# Search over biaxial strain in the (001) plane for a target mean nearest-neighbour distance of ZnSiN2 (Pna2_1)

The task is to find the biaxial strain in the (001) plane at which ZnSiN2 (Pna2_1) has a mean nearest-neighbour distance of 1.8290 Å, within 0.0007 Å. The calculations use SevenNet-l3i5 in SevenNet. Runs are possible only at -0.5, 0, +0.5 and +1 %.

The search begins at +1 %, which gives 1.8379 Å.

So far the value is too high. It is known that stretching a crystal usually moves its atoms apart. This points to +0.5 % as the next setting. The result is 1.8333 Å.

By a straight line through the last two results, the target lies at about +0.03 %. The nearest setting available is 0 %. There the result is 1.8289 Å.

This matches the target of 1.8290 Å within the tolerance. The search stops here.